Calculations with mBJ in VASP 6.6.1 were used to determine the pressure at which the band gap of CuCrO2 (C2/m) reaches 1.625 eV, within 0.010 eV. Relaxation of the crystal structures had been carried out with PBEsol in advance. No settings other than 0, 5, 10 and 20 GPa were considered in the calculations.

The value obtained in the first run, at 0 GPa, is 1.921 eV.

The extreme setting used first gave too high a value. Consequently, only the settings on one side were left to be tried, and the run with 10 GPa followed, yielding 1.796 eV.

A straight line through the last two runs reaches the target at about 23.7 GPa. The nearest available setting is 20 GPa, which gives 1.629 eV.

The deviation from the target is within the tolerance. The search was therefore closed.

All runs described above are listed in the table below, in the order in which they were carried out.

| pressure (GPa) | band gap (eV) |
|---|---|
| 0 | 1.921 |
| 10 | 1.796 |
| 20 | 1.629 |